This memo describes a search for the biaxial strain in its plane at which ZrS2 (single layer) has a maximum zone-centre phonon frequency without LO shift of 351.5 cm⁻¹, within 3.0 cm⁻¹. Each run is a calculation with PET-OMat-S+D3(BJ) in UPET 0.3.1. The available settings are limited to -1.5, 0, +1.5 and +3 %, and no runs are possible between or beyond them.

We start at 0 %, which gives 357.7 cm⁻¹. The value is above the target. With only one run it is not yet clear which direction lowers it, so the next run is at +1.5 %, which gives 343.9 cm⁻¹. The search ends without a setting inside the tolerance. Settings 0 % and +1.5 % are neighbours, and their results bracket 351.5 cm⁻¹ without either falling within range. Of the two, 0 % comes closest with 357.7 cm⁻¹. Interpolating linearly between them puts the target at about +0.7 %.